**Choice of shear strain between [010] and [100] for a set mean nearest-neighbour distance of NiPt5SiGe3 (Amm2)**

The question is at which shear strain between [010] and [100] the mean nearest-neighbour distance of NiPt5SiGe3 (Amm2) reaches 2.494 Å, within 0.001 Å. Calculations with PBE in SIESTA 5.4.2 answer it. Only the settings 0, +0.75, +1.5 and +2.25 % are available for runs.

Starting at +1.5 % gives a value of 2.498 Å. This is too high. One run does not show which way to go. A second run at +2.25 % gives 2.494 Å. The tolerance is met. The search is complete after two runs.